### Dependence of the mean nearest-neighbour distance of KNa2CuO2 (I4mm) on the pressure

The question here is which pressure gives KNa2CuO2 (I4mm) a mean nearest-neighbour distance of 2.04 Å, within 0.01 Å. It is answered by a series of r2SCAN calculations in VASP. Calculations are available only at the settings 0, 4, 8 and 12 GPa.

The first run, at 0 GPa, gives 2.11 Å. At this stage the value was too high. It is known that pressure usually brings the atoms closer together. The search therefore turned to 4 GPa, and the result was 2.10 Å.

Since the previous step was in the right direction but too short, the search goes further, to 8 GPa, where the result is 2.07 Å. A linear estimate from the last two results places the target near 12.0 GPa. The closest setting that can be used is 12 GPa, and it yields 2.04 Å. That result is within the tolerance, and the search is complete after four runs.